Among 8 crystals with the rock-salt structure, we want one with a mean nearest-neighbour distance of 2.809 Å, give or take 0.030 Å. The calculations use PBE+U in VASP 6.6.1 and treat one candidate per run. The following table gives the known mean atomic mass of each candidate.

| candidate | mean atomic mass (u) |
|---|---|
| HoBi | 187 |
| LuS | 104 |
| FeO | 36 |
| CoO | 37 |
| ZrS | 62 |
| MnO | 35 |
| GdS | 95 |
| LaS | 85 |

In earlier results for crystals with the rock-salt structure, the mean nearest-neighbour distance has mostly been larger where the mean atomic mass is higher, so the mean atomic mass serves as a guide for picking candidates.

The first candidate is FeO, and its mean nearest-neighbour distance comes out as 2.154 Å. That is too low, so the next candidate has a higher mean atomic mass: GdS, with 95 u. It gives 2.804 Å. Its result is within the tolerance, so the search stops here with this crystal as the answer.